### Pressure as a handle on the shortest interatomic distance of ZrSe2 (CdI2 type)

The question here is which pressure brings the shortest interatomic distance of ZrSe2 (CdI2 type) to 2.681 Å, with a tolerance of 0.001 Å. The runs were done with PBE+D3(BJ) in the unnamed plane-wave code. The set of possible settings is limited to 0, 0.3, 0.7 and 10 GPa.

At 0 GPa, the first result is 2.684 Å. Our value is too high. It is known that pressure usually brings the atoms closer together. Following that, we try 0.3 GPa and obtain 2.682 Å. This is within the tolerance, so the search ends here.